Selecting from crystals of space group P-4m2 by minimum direct gap

Among 9 crystals of space group P-4m2, which one has a minimum direct gap of 0.547 eV, within 0.050 eV? To answer this, we calculate the minimum direct gap with PBE+D3 in VASP, one candidate after another.

Each candidate's mean nearest-neighbour distance is available from earlier calculations. These values appear in the table that follows.

```
candidate   mean nearest-neighbour distance (Å)
AlInAs2                                    2.52
Zn3CdTe2S2                                 2.49
InAlSb2                                    2.73
GaAlAs2                                    2.47
Zn2SeS                                     2.37
AlBP2                                      2.11
GaAlP2                                     2.37
AlInP2                                     2.43
GaAlN2                                     1.91
```

Earlier results for crystals of space group P-4m2 show a pattern. Those with a larger mean nearest-neighbour distance mostly have a smaller minimum direct gap. This guides the choice of candidates.

1. The search starts with GaAlN2, which gives 2.774 eV.
2. The value is too high. A larger mean nearest-neighbour distance is called for, so AlInAs2 comes next (2.52 Å). The result is 0.611 eV.
3. The result lies above the target. We therefore turn to a crystal with a larger mean nearest-neighbour distance: InAlSb2, at 2.73 Å. Its value is 0.412 eV.

This search closes without a result after three runs. Its guiding rule and the values found so far point to a mean nearest-neighbour distance above 2.52 Å and below 2.73 Å. No candidate left untried lies in that window. The best approach was 0.611 eV, for AlInAs2.